# A computational search of crystals that contain tin for a specified mean nearest-neighbour distance

This search targets a mean nearest-neighbour distance of 2.12 Å, within 0.02 Å, among 10 crystals that contain tin. Each candidate is calculated separately with MACE-MPA-0+D3(BJ) in MACE 0.3.16.

The table lists each candidate with its known mean atomic mass.

| candidate | mean atomic mass (u) |
|---|---|
| Zn2CdSnO4 (Imm2) | 53 |
| Zr2HfSnO8 (I-4) | 51 |
| ZrSnO3 (P4mm) | 52 |
| SrSnO3 (R-3c) | 51 |
| SiSn7 (P3m1) | 107 |
| Sc2CdSnO6 (P-6m2) | 42 |
| SnO2 (rutile) | 50 |
| LiInSn2O6 (Pmm2) | 46 |
| Na4Zn2GeSnO8 (P-1) | 34 |
| Sn3Se4S2 (Cm) | 82 |

For crystals that contain tin, a larger mean nearest-neighbour distance has mostly been found together with a higher mean atomic mass, and the selection relies on this.

First, SnO2 is calculated, yielding 2.07 Å.

Since the value lies below the target, we choose ZrSnO3, a crystal with a higher mean atomic mass (52 u). It returns 2.12 Å.

After two runs, this crystal is identified as the one sought.